One of 14 films that contain nitrogen is to be found whose ionisation energy is 4.635 eV, to within 0.100 eV. PBE calculations in GPAW 26.7.0 treat one candidate at a time. Earlier calculations give the band gap of each candidate:

```
candidate        crystal structure                    film  band gap (eV)
MgSnN2(11-20)                 P3m1                   6.9 Å           0.43
InBPN(11-20)                   R3m                  10.2 Å           0.26
NbNO(001)                   P2_1/c                   7.7 Å           1.71
AlN(10-10)                P6_3/mmc                  14.3 Å           1.76
Cs2TeC2SN2(100)                  –  8 Å, Te at the surface           3.54
AlGa5N6(10-10)                P31m                   9.6 Å           1.92
MgSiN2(11-20)                  R3m                   4.6 Å           1.27
In2AsN(11-20)                 P3m1                   3.9 Å           1.24
SiGeN2O(100)                  P2_1                   4.8 Å           2.57
CaHfPN(11-20)                  R3m                   5.3 Å           1.29
ZrWN2O2(010)                    Pc                   5.1 Å           2.23
Ga2PN(11-20)                   R3m                   5.3 Å           0.65
B6As2PN3(10-10)               P31m                  13.4 Å           0.27
YScInN3(110)                  I4mm                   4.7 Å           0.53
```

Since earlier results for films that contain nitrogen mostly pair a larger band gap with a higher ionisation energy, the search is guided by the band gap.

1. YScInN3(110) is calculated first and gives 3.584 eV.
2. Too low, so next a crystal with a larger band gap: CaHfPN(11-20), at 1.29 eV. It gives 4.100 eV.
3. Drawing a straight line through the last two results gives a band gap of about 2.08 eV. The closest remaining crystal is ZrWN2O2(010), at 2.23 eV, with 7.235 eV.
4. To lower the result, the next crystal has a smaller band gap: AlN(10-10), 1.76 eV, giving 4.605 eV.

The search is over: this is the crystal sought. Total: four runs.